## Which of the crystals of space group P2_1 that contain oxygen has the wanted band gap

Out of 12 crystals of space group P2_1 that contain oxygen, I wanted one whose band gap came to 1.672 eV within 0.100 eV. I ran PBE calculations in CP2K 2026.2, one candidate after another.

Each candidate's mean atomic mass was known in advance and is given here.

<table>
<tr><th>candidate</th><th>mean atomic mass (u)</th></tr>
<tr><td>GeSnO4</td><td>42.56</td></tr>
<tr><td>TiGeAs2O</td><td>57.27</td></tr>
<tr><td>SnCO4</td><td>32.45</td></tr>
<tr><td>Hf2AsBrO2</td><td>90.63</td></tr>
<tr><td>TiSnO4</td><td>38.43</td></tr>
<tr><td>HfWO4</td><td>71.05</td></tr>
<tr><td>Zr2TeSO2</td><td>62.35</td></tr>
<tr><td>WMoO6</td><td>46.97</td></tr>
<tr><td>YTaO4</td><td>55.64</td></tr>
<tr><td>SiAsPO7</td><td>24.60</td></tr>
<tr><td>HfNbO4</td><td>55.90</td></tr>
<tr><td>AlPO4</td><td>20.33</td></tr>
</table>

Among crystals of space group P2_1 that contain oxygen, earlier results showed mean atomic mass and band gap mostly moving in opposite directions: a higher mean atomic mass usually meant a smaller band gap. This guided the choice. I started with AlPO4, which gave 5.426 eV. Too high, so I moved to a higher mean atomic mass and tried HfWO4, whose mean atomic mass is 71.05 u. The result was 0.000 eV. From a linear estimate based on the last two results, the target corresponded to a mean atomic mass of roughly 55.42 u. The closest remaining candidate was YTaO4, at 55.64 u, which gave 3.230 eV. Joining the last two results with a straight line gave about 63.07 u for the mean atomic mass needed. I picked Zr2TeSO2 (62.35 u), the nearest one left, and got 1.635 eV. With this crystal inside the tolerance, the search was complete after four runs.